The task is to find which of 9 films that contain oxygen has an electron affinity of 3.3 eV, within 0.1 eV. Single-candidate runs with PBE0@PBE in GPAW are used. Structures: relaxed with PBE prior to the calculations reported here.

The candidates and their band gap, taken from earlier calculations:

| candidate | crystal structure | film | band gap (eV) |
|---|---|---|---|
| SiO2(100) | rutile | 4.2 Å | 7.269 |
| NbInO4(001) | P2/c | 10.4 Å | 5.056 |
| ZrGeO4(001) | I4_1/a | 5.3 Å | 6.066 |
| YClO(100) | P4/nmm | 7.8 Å | 6.592 |
| AlGaWO6(100) | P-42_1m | 9.2 Å | 4.021 |
| GeSnO4(100) | Cmmm | 16.3 Å | 2.744 |
| SnSiO4(010) | Cmmm | 6.5 Å | 3.907 |
| Cd2As2O7(110) | C2/m | 16.7 Å | 4.175 |
| NbSi2BiO8(100) | I-4m2 | 10.3 Å | 4.092 |

Trend for films that contain oxygen from earlier results: larger band gap, mostly smaller electron affinity. The search follows this trend. Starting with AlGaWO6(100) gives 5.2 eV. Above target, so the next choice is ZrGeO4(001), with a larger band gap of 6.066 eV. It yields 3.0 eV. This is too low, so a crystal with a smaller band gap is next: Cd2As2O7(110), with a band gap of 4.175 eV. It gives 4.8 eV. Too high. Moving to a larger band gap, NbInO4(001) (5.056 eV) is calculated next and gives 3.3 eV. This meets the target within the tolerance, and the search among the crystals ends here.